We ask what biaxial strain in the (10-10) plane brings the density of Ti2MnNiO6 (R3) to 4.705 g/cm³, allowing a deviation of 0.008 g/cm³. The answer is sought through calculations with PET-OMat-S in UPET 0.3.1. The calculations, however, can be carried out only at the settings -3, -2, -1 and 0 %, and the answer must therefore be sought among these values.

Starting at −1 %, one obtains 4.756 g/cm³. It is known that stretching a crystal usually lowers its density. With the current value too high, this fixes the side on which the search must continue, and the run with 0 % returned 4.704 g/cm³. The value is within the tolerance, so the search stops at this point. If one interpolates between the runs, the value of exactly 4.705 g/cm³ corresponds to about −0.02 %.